Task: among 14 crystals that contain ruthenium, find one with a formation energy of -0.5409 eV/atom ± 0.0500 eV/atom. Candidates are calculated one by one with PBE in CP2K 2026.2. From earlier calculations, the mean nearest-neighbour distance is available for every candidate. These values are tabulated below.

```
candidate	structure	mean nearest-neighbour distance (Å)
Ba2TaRuO6	P4/mmm	2.17
CoIrRuSi6	Imm2	2.33
NiIrRu2	P3m1	2.60
CsGaRu2O6	P4/mmm	1.99
CoRuSi4	R-3m	2.33
Pd2PtRuSi4	Pm	2.43
CoRu2Si6	P-3m1	2.37
RuMoN2	Cmc2_1	2.07
Ti4NbRuC3N3	Pm	2.11
NiPtRu2Si3Ge	Pm	2.42
RuMo	R-3m	2.76
Ru2W	I4/mmm	2.61
RuWSi	P-62m	2.45
NiPtRu6Si4	Pm	2.44
```

The selection was guided by earlier results for crystals that contain ruthenium, according to which those with a larger mean nearest-neighbour distance mostly have a higher formation energy.

NiIrRu2 is calculated first: 0.0173 eV/atom. Since the result is too high, NiPtRu2Si3Ge follows, its mean nearest-neighbour distance being smaller at 2.42 Å. It gives -0.5108 eV/atom. This result meets the target of -0.5409 eV/atom, so the crystal sought has been found, after two runs.